We looked for the strain along [0001] under uniaxial stress that brings the volume per atom of CdZnS2 (P3m1) to 22.38 Å³ (tolerance 0.01 Å³), calculating with AM05 in SIESTA 5.4.2. We can carry out calculations at -1, 0, +1 and +2 %, and at no other settings.

A first calculation at 0 % yields 22.46 Å³. The value so far is too high. Since stretching a crystal usually gives it more volume, the next run uses -1 %, which gives 22.38 Å³. That falls within the tolerance, which ends the search after two runs.